At which biaxial strain in the plane normal to [001] does the shortest interatomic distance of Sn (diamond) reach 2.854 Å, within 0.002 Å? We answer this with PBE calculations in the unnamed plane-wave code. Runs are only possible at the settings -3, -2.5, -2, -1.5, -1, -0.5, 0, +0.5, +1, +1.5, +2, +2.5 and +3 %.

The search begins at +1.5 %, with a result of 2.897 Å.

The current result is too high, and stretching a crystal usually moves its atoms apart. The search therefore moves to -1 % and obtains 2.872 Å.

A linear estimate from the last two points puts the target near -2.80 %. We run at -3 %, the closest setting, and get 2.853 Å.

The result lies within the tolerance, and the search ends after three runs.